The search is among 11 crystals of space group Pm. The target is an effective electron mass of 0.20 mₑ, within 0.03 mₑ. Calculations are made singly, with GLLB-SC in GPAW. Before these calculations, the structures had been relaxed with PBE. Earlier calculations give the following values of minimum direct gap for the candidates.

| candidate | minimum direct gap (eV) |
|---|---|
| Cd4Te2SeS | 0.95 |
| Ge3SnTe2SeS | 1.34 |
| Ga8As3P5 | 1.57 |
| Mg4Te2SeS | 3.43 |
| Pb2TeS | 1.23 |
| ZrSi5N8 | 4.70 |
| HfSi5N8 | 5.08 |
| Si5GeN8 | 6.23 |
| SiGePbN4 | 1.45 |
| MgHg3SeS3 | 0.72 |
| Pb4TeSe2S | 2.04 |

Earlier results are available for crystals of space group Pm. They show that those with a larger minimum direct gap mostly have a larger effective electron mass, and the candidates are chosen accordingly.

The search begins with Pb4TeSe2S. It gives 0.56 mₑ. The result is too high. A smaller minimum direct gap is therefore sought. MgHg3SeS3 is chosen (0.72 eV), and it gives 0.08 mₑ. The target is placed at a minimum direct gap of about 1.05 eV by a straight line. The nearest candidate left is Cd4Te2SeS, with 0.95 eV. It gives 0.09 mₑ. This is too low. So a crystal with a larger minimum direct gap is taken next: Ga8As3P5, with 1.57 eV. It gives 0.18 mₑ. With this crystal, the search is complete after four runs.